## Finding a target formation energy among crystals of space group Pm

Among 9 crystals of space group Pm, I looked for one with a formation energy of −0.3954 eV/atom to within 0.0900 eV/atom, running TPSS in VASP on one candidate after the other.

The volume per atom of each candidate is already known from earlier calculations:

| candidate | volume per atom (Å³) |
|---|---|
| Al2In2SbAs3 | 27.661 |
| Ga4As3P | 22.574 |
| Al4As3P | 22.572 |
| Sb2As2Te5Se | 30.492 |
| In4As3P | 28.514 |
| Hf2TiPb3O9 | 13.736 |
| NiPd3Si2Ge2 | 14.764 |
| Zr2TiPb3O9 | 14.038 |
| Al2In2BiAs3 | 28.323 |

The choice follows a trend seen in earlier results for crystals of space group Pm: those with a larger volume per atom mostly have a higher formation energy as well. The search begins with Al2In2SbAs3, which gives −0.2559 eV/atom. To bring the value down, the next candidate has a smaller volume per atom: Ga4As3P (22.574 Å³). The result is −0.3449 eV/atom. That is within the tolerance, so this crystal is the one being looked for.